Using SevenNet-0 in SevenNet, candidates from 16 crystals that contain titanium are calculated one after another to find a formation energy of −1.3103 eV/atom, within 0.1000 eV/atom. Already known for all candidates, the mean atomic mass is listed below.

| candidate | mean atomic mass (u) |
|---|---|
| Zr2HfTi3Al2Ni (Amm2) | 68.58 |
| TiIr3O8 (P2/m) | 62.71 |
| TiSi2SnO8 (P3) | 29.23 |
| Sr2TiNbO6 (Fm-3m) | 41.20 |
| Zr3TiO8 (Pmm2) | 37.46 |
| TiMoC2 (P-3m1) | 41.96 |
| TiO2 (P3_121) | 26.62 |
| Ti2CoNi2Si4 (P3m1) | 42.71 |
| HfTi3O8 (I-42m) | 37.51 |
| Ti4Pb2ClO9F (Cm) | 47.31 |
| Ti3CrCu2S8 (R-3m) | 41.37 |
| Ba3CaTi4O12 (Im-3m) | 41.78 |
| ZrTi3N4 (P-6m2) | 36.36 |
| TiNbRu2 (Heusler) | 85.73 |
| Hf2TiGeO8 (P2/m) | 50.46 |
| Ti2TaCo8W (R3m) | 77.67 |

Guiding the choice is a trend seen in earlier results for crystals that contain titanium, where a higher mean atomic mass mostly goes with a higher formation energy. For TiNbRu2, the first candidate, the formation energy comes out as −0.4935 eV/atom. The value lies above the target, so the search turns to a lower mean atomic mass and takes Ti2TaCo8W, at 77.67 u. This gives −0.2604 eV/atom. This does not follow the rule of thumb: Ti2TaCo8W lies further from the target than before, so more than the mean atomic mass is involved. The search continues. Since the result is above the target, the next candidate has a lower mean atomic mass. The choice is TiIr3O8 (62.71 u), which gives −1.3259 eV/atom. Its value matches the target of −1.3103 eV/atom within the tolerance, so the search ends here.